Which of 9 sheets that contain selenium has an electron affinity of 4.526 eV, within 0.030 eV? We calculate the electron affinity candidate by candidate with PBE+D3(BJ) in GPAW with local orbitals.

For each candidate, the band gap is known from earlier calculations. The table lists these values.

```
candidate            form  band gap (eV)
BiSb3Te4Se2  single layer           0.78
AlGaIn2Se6   single layer           1.17
Bi2TeSe2         2 layers           0.75
Bi4TeSe5         2 layers           0.57
SnSe2            3 layers           0.65
BiSbTeSe2        3 layers           0.46
InSe         single layer           1.65
As2Se3       single layer           0.82
BiSbTe2Se    single layer           0.86
```

Among sheets that contain selenium, a larger band gap has mostly gone together with a smaller electron affinity in earlier results, and the search makes use of this.

For As2Se3, the first candidate, we obtain an electron affinity of 4.080 eV. Too low. Next comes BiSbTeSe2, with a smaller band gap of 0.46 eV. We obtain 4.532 eV. With its value inside the tolerance around the target of 4.526 eV, this crystal completes the search after two runs.